## Screening crystals of space group Cm that contain arsenic by band gap

Among 10 crystals of space group Cm that contain arsenic, the search looks for a band gap of 0.468 eV, within 0.020 eV. Each candidate receives its own calculation with PBEsol in CP2K 2026.2. Below, the table shows the mean atomic mass of each candidate, available beforehand.

```
candidate      mean atomic mass (u)
NaAsSe2                        64.0
Bi3AsTe5Se                    141.9
AlIn4SbAs4                     90.8
AlIn3As2P2                     72.9
AlIn4As4N                      80.0
Al2InSbAs2                     73.4
Al2In4SbAs5                    84.1
AlIn4As4P                      81.7
AlGaIn2Sb2As2                  90.0
AlGaInAs3                      72.7
```

The search relies on a trend from earlier results for crystals of space group Cm that contain arsenic: where the mean atomic mass is higher, the band gap is mostly smaller. AlIn4SbAs4 comes first and gives 0.000 eV. Too low. A candidate with a lower mean atomic mass follows, namely NaAsSe2 at 64.0 u, and yields 0.652 eV. A linear estimate from the last two results places the target near a mean atomic mass of 71.6 u. The closest candidate left is AlGaInAs3, at 72.7 u, which yields 0.458 eV. This crystal meets the target of 0.468 eV, so no further candidate follows.